## Finding the biaxial strain in the (010) plane at which Al3GaO6 (Cm) reaches a target minimum direct gap

The minimum direct gap of Al3GaO6 (Cm) should come to 5.3 eV, within 0.1 eV. Calculations in GPAW 26.7.0 with HSE06@PBE show at which biaxial strain in the (010) plane this happens. The crystal structures come from an earlier relaxation with PBE. Runs are possible only at 0, +1.5, +3 and +4.5 %.

Starting at 0 %, the calculation returns 5.7 eV. The first run sits at an end of the available range, and its value is too high. This leaves settings on one side only. The next run uses +3 % and gives 5.3 eV. With this result inside the tolerance, the search ends. It takes two runs in all.